Search among crystals that contain selenium by density of states near the Fermi level

A density of states near the Fermi level of 0.18 states/eV per atom, within 0.02 states/eV per atom, is the target for a search among 9 crystals that contain selenium. Each candidate is calculated in turn with WC in GPAW. All structures had previously been relaxed using rev-vdW-DF2. The mean atomic mass is already known for each candidate and is listed below.

```
candidate   structure  mean atomic mass (u)
CaZnSn2Se4       P4mm                  82.3
TaWTeSe3         P3m1                 121.6
Ga2Ge2Se5       P-3m1                  75.5
ZrPdSe4          P2/m                  85.6
NbMoSe4         P-6m2                  84.1
TaSeS             R3m                  97.3
AlCuSe2          Amm2                  62.1
ReSeS             R3m                  99.1
TaMoTe2Se2      P-6m2                 115.0
```

For crystals that contain selenium, earlier results indicate that the density of states near the Fermi level is mostly higher where the mean atomic mass is higher. Candidates are chosen accordingly. A value of 0.47 states/eV per atom is calculated for the first candidate, TaWTeSe3. With the result too high, ReSeS is calculated next, as its mean atomic mass of 99.1 u is lower. The value obtained is 0.74 states/eV per atom. A step away from the target is seen for ReSeS, against the rule of thumb. The mean atomic mass is thus not all that matters. The search is resumed. As the last value lies above the target, Ga2Ge2Se5, with a lower mean atomic mass of 75.5 u, follows. It yields 0.19 states/eV per atom. This result is close enough to 0.18 states/eV per atom, and the crystal is taken as the one sought. In total, three runs were made.